The goal is a crystal with a maximum zone-centre phonon frequency without LO shift of 248.9 cm⁻¹, within 20.0 cm⁻¹, from a pool of 11 crystals that contain phosphorus. Calculations with PET-MAD-S 1.6, run in UPET 0.3.1, check the candidates one by one.

For each candidate, the table below gives its mean atomic mass, which is known beforehand.

| candidate | structure | mean atomic mass (u) |
|---|---|---|
| HfPN3 | Amm2 | 50 |
| TaWMo3P5 | P3m1 | 81 |
| Cd2PI | P3m1 | 96 |
| LiZnPTe4 | I-4 | 88 |
| CaPb2SbP | P3m1 | 121 |
| GaIn2BiP2 | P3m1 | 95 |
| In5PS4Cl2 | Amm2 | 67 |
| AlAsPN | Pmm2 | 37 |
| Al4As3P | Cm | 45 |
| AlGa4InP6 | P3m1 | 51 |
| MoP2 | Cmc2_1 | 53 |

The search is guided by earlier results for crystals that contain phosphorus, in which a higher mean atomic mass usually came with a lower maximum zone-centre phonon frequency without LO shift. Calculated first, HfPN3 yields a maximum zone-centre phonon frequency without LO shift of 1093.8 cm⁻¹. That is too high, so the next candidate should have a higher mean atomic mass: Cd2PI, at 96 u. It gives 305.5 cm⁻¹. Since the result is too high, the search turns to CaPb2SbP, whose mean atomic mass is higher at 121 u. Its result is 240.5 cm⁻¹. This is the crystal the search was looking for, found after three runs.